Which of 12 films that contain arsenic has an electron affinity of 3.591 eV, within 0.020 eV? Electron affinity is calculated one candidate at a time with HSE06@PBE in GPAW 26.7.0. Relaxation of the structures was done earlier, with PBE.

From earlier calculations, the candidates have the following band gaps.

| candidate | crystal structure | film | band gap (eV) |
|---|---|---|---|
| GaAs(10-10) | wurtzite | 7.0 Å | 1.7 |
| In6BiSb2AsP2(100) | – | 9 Å, Bi at the surface | 0.7 |
| Al2GaAs3(100) | I-4m2 | 8.1 Å | 1.8 |
| Al4GaAsP4(010) | Cm | 3.9 Å | 2.9 |
| In2SbAs(110) | – | 9 Å, As at the surface | 0.9 |
| Zn2As3I(001) | C2/c | 3.9 Å | 1.8 |
| Al2GaAsP2(010) | Imm2 | 11.8 Å | 1.8 |
| Al2InAsP2(010) | – | 12 Å, As at the surface | 1.7 |
| AlGa2SbAs2(100) | I-4m2 | 8.4 Å | 1.4 |
| AlGaInAs3(010) | Imm2 | 4.2 Å | 2.0 |
| Al4Ga2As3P3(100) | – | 8 Å, P at the surface | 1.9 |
| AlInAsP(11-20) | R3m | 8.2 Å | 2.0 |

In earlier results for films that contain arsenic, the electron affinity is mostly smaller when the band gap is larger. This is used to pick candidates.

1. Al4Ga2As3P3(100) first: 3.904 eV.
2. This is too high, so a crystal with a larger band gap is taken next: Al4GaAsP4(010), whose band gap is 2.9 eV. It gives 3.426 eV.
3. The result is too low, so AlGaInAs3(010) follows, its band gap smaller at 2.0 eV. Result 3.598 eV.

This is the crystal sought, found after three runs.